The task is to find the biaxial strain in the (100) plane that brings the density of HfPtS4 (P2/m) to 7.01 g/cm³, within 0.01 g/cm³. Each run uses PBE+D3(BJ) in VASP. Only the settings 0, +0.8, +1.6 and +2.4 % are available for this search.

The initial setting is 0 %, and the result is 7.03 g/cm³. So far the result is too high, and stretching a crystal usually lowers its density. The next run therefore uses +1.6 % and yields 6.91 g/cm³.

The runs at 0 % and +1.6 % enclose the target. A run at +0.8 %, between them, gives 6.97 g/cm³. The settings 0 % and +0.8 % are neighbours, and the target of 7.01 g/cm³ lies between their results, but neither result falls within the tolerance. The closest is 0 %, with 7.03 g/cm³. A straight line between the two results reaches the target at about +0.27 %.

All runs appear below in the sequence in which they were carried out.

| strain (%) | density (g/cm³) |
|---|---|
| 0 | 7.03 |
| 1.6 | 6.91 |
| 0.8 | 6.97 |